At which biaxial strain in the (110) plane does the volume per atom of PbBi (P4/mmm) reach 32.000 Å³, within 0.006 Å³? This is determined here through PBE calculations in GPAW. Results can be obtained at -3, -2, -1 and 0 %. Intermediate or additional settings are not available.

The run at 0 % returns 32.137 Å³.

At this stage the result is too high. It is known that stretching a crystal usually gives it more volume. The search therefore moves to -2 %, where the value is 31.988 Å³.

Since the target falls between the values at -2 % and 0 %, the next run is made at -1 %, between them, and yields 32.002 Å³.

This lies within the tolerance, and the search ends here.

The complete record of runs, in the order in which they were made, is as follows.

```
strain (%)	volume per atom (Å³)
0	32.137
-2	31.988
-1	32.002
```